This section seeks the strain along a shortest lattice vector under uniaxial stress at which GeSb2Te4 (single layer) attains a minimum direct gap of 0.528 eV, to within 0.009 eV, using rSCAN as implemented in VASP. The calculations start from crystal structures that had already been relaxed with PBE. Calculations are available only at 0, +1, +2 and +4 %, so the answer can be given only in terms of these settings.

Starting at 0 %, the first run returns 0.606 eV.

With the first run at one end of the range producing a value that was too high, only settings lying on one side were left to examine. Of these, +2 % came next, and the result was 0.528 eV.

Since this agrees with the target of 0.528 eV within the tolerance, no further runs are needed.